Among 10 films that contain indium, I searched for one with an ionisation energy of 4.83 eV, within 0.04 eV. The calculations used PBEsol in VASP 6.6.1, one candidate per run. Each candidate's band gap is known from earlier calculations, as follows:

<table>
<tr><th>candidate</th><th>crystal structure</th><th>film</th><th>band gap (eV)</th></tr>
<tr><td>Al2In2PN3(010)</td><td>Cm</td><td>5.3 Å</td><td>0.79</td></tr>
<tr><td>Ga2InSb3(100)</td><td>Imm2</td><td>4.4 Å</td><td>0.95</td></tr>
<tr><td>Al2InBP4(11-20)</td><td>P3m1</td><td>3.8 Å</td><td>1.27</td></tr>
<tr><td>AgInTe2(11-20)</td><td>R3m</td><td>6.6 Å</td><td>0.15</td></tr>
<tr><td>Ga3In2As5(100)</td><td>C2</td><td>9.2 Å</td><td>0.68</td></tr>
<tr><td>GaInS2(100)</td><td>Pmn2_1</td><td>7.5 Å</td><td>1.39</td></tr>
<tr><td>Ga4InSbAs4(11-20)</td><td>R3m</td><td>8.3 Å</td><td>0.84</td></tr>
<tr><td>GaIn2P3(11-20)</td><td>P3m1</td><td>4.1 Å</td><td>1.76</td></tr>
<tr><td>GaIn4AsP4(010)</td><td>Cm</td><td>6.2 Å</td><td>0.51</td></tr>
<tr><td>AlGaInP3(11-20)</td><td>P3m1</td><td>4.0 Å</td><td>1.90</td></tr>
</table>

I went by a trend seen in earlier results for films that contain indium. Those with a larger band gap mostly have a higher ionisation energy.

The first candidate is Ga3In2As5(100). Its ionisation energy comes out as 4.67 eV. That is too low. So the next candidate has a larger band gap: Ga4InSbAs4(11-20), at 0.84 eV. It gives 4.84 eV. That settles it, after two runs in total.